I tried to identify which of 11 films that contain potassium has an electron affinity matching 0.84 eV within 0.10 eV. For this I ran HSE06 calculations in VASP, one candidate at a time. For the geometry of each crystal I used structures relaxed earlier with PBEsol.

The table below lists the band gap of each candidate, taken from earlier calculations.

| candidate | crystal structure | film | band gap (eV) |
|---|---|---|---|
| CsKZn2P2(11-20) | – | 8 Å, Cs at the surface | 1.96 |
| KNaLi2Te2(110) | Pmma | 9.3 Å | 2.82 |
| KMgBi(100) | – | 7 Å, K at the surface | 0.83 |
| KCaCO3F(11-20) | P-6m2 | 12.7 Å | 5.62 |
| KGdS2(11-20) | R-3m | 6.1 Å | 2.50 |
| KMg3Tl2Bi3(100) | – | 7 Å, Tl at the surface | 0.61 |
| KInTe2(101) | I4/mcm | 11.1 Å | 1.97 |
| K2Na3Zn5Sb5(100) | – | 11 Å, K at the surface | 0.55 |
| KF(001) | rock salt | 21.2 Å | 6.73 |
| RbKZn2P2(11-20) | – | 8 Å, Rb at the surface | 2.04 |
| KMg3In2Bi3(100) | – | 7 Å, In at the surface | 0.50 |

Among films that contain potassium, a larger band gap mostly goes with a smaller electron affinity, according to earlier results. This helped me decide which candidate to try.

I started with KCaCO3F(11-20), which gave 1.46 eV.

Since the result was above the target, I moved to a larger band gap and tried KF(001) (6.73 eV), which gave 0.82 eV.

I took this crystal as the answer, having made two runs.